The question was at which pressure the lattice parameter a of Ba3Ti2TaO9 (P4/mmm) reaches 4.013 Å, within 0.003 Å. It was answered by calculations with r2SCAN in VASP 6.6.1. No runs can be made at settings other than 0, 3, 6 and 9 GPa.

At 0 GPa, the first run gave 4.034 Å. So far the value is too high. The next setting, 6 GPa, was picked on the side indicated by the fact that pressure usually shortens the lattice parameters, and it gave 3.995 Å. A straight line through the last two runs reaches the target at about 3.2 GPa. The nearest available setting, 3 GPa, was run next and gave 4.014 Å. The tolerance is met by this value, so the search was concluded.

The table below gives every run mentioned above, in the sequence in which it was carried out.

```
pressure (GPa)  a (Å)
0               4.034
6               3.995
3               4.014
```